Finding a crystal with a chosen band gap among crystals that contain lanthanum

We have 13 crystals that contain lanthanum and want the one whose band gap is 3.969 eV, give or take 0.200 eV. Each candidate is calculated separately with PBE+D3 in CP2K. The crystal structures were relaxed beforehand with PBEsol, not with the method used for these values. Here are the candidates with their mean atomic mass, which is known beforehand.

```
candidate	structure	mean atomic mass (u)
KLaSn2O6	P4/mmm	51.1
La3PTe2	I4/mmm	117.2
La2O3	P-3m1	65.2
LaO	rock salt	77.5
La4Al3GaO12	R-3	44.9
LaBiSe2O	P4/nmm	104.4
LaAgO2	R-3m	69.7
LaCuSn	P6_3/mmc	107.1
LaAl2BiO6	R3	49.8
KLaCd2O4	P4/mmm	58.4
LaCu2	P6/mmm	88.7
LaAlO3	R-3c	42.8
La2AlGaO6	R-3	47.1
```

For crystals that contain lanthanum, previous results suggest that the mean atomic mass and the band gap tend to move in opposite directions. So a candidate with a higher mean atomic mass is likely to have a smaller band gap.

1. The first candidate is La3PTe2, and its band gap comes out at 0.000 eV.
2. We are below the target, so I chose La2O3, which has a lower mean atomic mass (65.2 u). The calculation gives 3.839 eV.

So this crystal is the one, found after two runs.